# Band gap of Al2AsP (P-4m2) as a function of shear strain between [001] and [110]

For Al2AsP (P-4m2), the shear strain between [001] and [110] is sought at which the band gap equals 1.765 eV, within 0.008 eV. Calculations with r2SCAN, carried out in VASP 6.6.1, provide the answer. Calculations can be performed only at the following settings: 0, +1.5, +3 and +4.5 %.

The initial run is made at 0 %. It gives 1.787 eV. The first run used a setting at one end of the available range, and its result was too high. Only settings on one side therefore remain, and the next run uses +1.5 %, which gives 1.745 eV. Although the target of 1.765 eV is enclosed by the results for 0 % and +1.5 %, two neighbouring settings, both miss the tolerance. The best available setting is therefore +1.5 %, with 1.745 eV. By linear interpolation, the target would be reached at about +0.8 %.